### Selection from crystals that contain lead by elastic constant C13

The aim is to identify, among 14 crystals that contain lead, one with an elastic constant C13 of 83 GPa (within 3 GPa), calculating candidates one after another with PBE in the unnamed plane-wave code.

Each candidate's volume per atom has been obtained in earlier calculations. The values are summarised in the following table.

| candidate | structure | volume per atom (Å³) |
|---|---|---|
| MgSnPb4Te6 | P-3m1 | 33.540 |
| SrPbCl4 | R-3m | 29.220 |
| HfTi2Pb3O9 | P4mm | 14.302 |
| La2Pb | P6_3/mmc | 33.334 |
| HfTiPb2O6 | P4/mmm | 13.520 |
| Pb2BrClF2 | P4mm | 22.442 |
| SnPb2Te2Se | P-3m1 | 32.750 |
| Pb4TeSeS2 | R3m | 29.763 |
| CaSn2PbO6 | P4/mmm | 13.707 |
| Cd2PbP2 | P-4m2 | 23.841 |
| ZrTiPb2O6 | P4/mmm | 13.631 |
| PbGeO3 | R32 | 13.457 |
| Ca3PbF8 | P4/mmm | 14.930 |
| Zn2PbSe2S | P-3m1 | 21.532 |

Earlier results for crystals that contain lead show that those with a larger volume per atom mostly have a lower elastic constant C13. This trend guided the choice of candidates.

First in line is ZrTiPb2O6, yielding 101 GPa. The value lies above the target. The search therefore moves to Zn2PbSe2S, whose volume per atom of 21.532 Å³ is larger, and obtains 44 GPa. Joining the last two results by a straight line gives an estimated volume per atom of about 16.126 Å³, and Ca3PbF8, with 14.930 Å³, is the closest candidate left. Its result is 43 GPa. The result for Ca3PbF8 moved away from the target, contrary to the rule of thumb, so the volume per atom is evidently not all that counts. Since the value falls short, a candidate with a smaller volume per atom comes next. That is CaSn2PbO6 (13.707 Å³), which gives 82 GPa. Because this result lies within the tolerance, this crystal is the one sought, identified after four runs.